To locate the pressure that brings the density of CdTe (wurtzite) to 5.914 g/cm³ (tolerance 0.010 g/cm³), we carried out a series of PET-OMat-S+D3(BJ) calculations with UPET 0.3.1. Calculations are available only at the following settings: 0, 0.5, 1 and 1.5 GPa.

The search started at 0 GPa with a result of 5.740 g/cm³. Because pressure raises the density, a value that is too low indicates on which side the target lies. The next run was therefore made at 0.5 GPa and yielded 5.810 g/cm³. Continuing in the same direction, the calculation at 1.5 GPa gives 5.944 g/cm³. The runs at 0.5 GPa and 1.5 GPa enclose the target, and the next run, at 1 GPa, gives 5.878 g/cm³. Neither 1 GPa nor 1.5 GPa, although adjacent and bracketing the target of 5.914 g/cm³, yields a result within the tolerance. The closest is obtained with 1.5 GPa, at 5.944 g/cm³. A linear estimate between the two results gives about 1.27 GPa for the point at which the target would be met.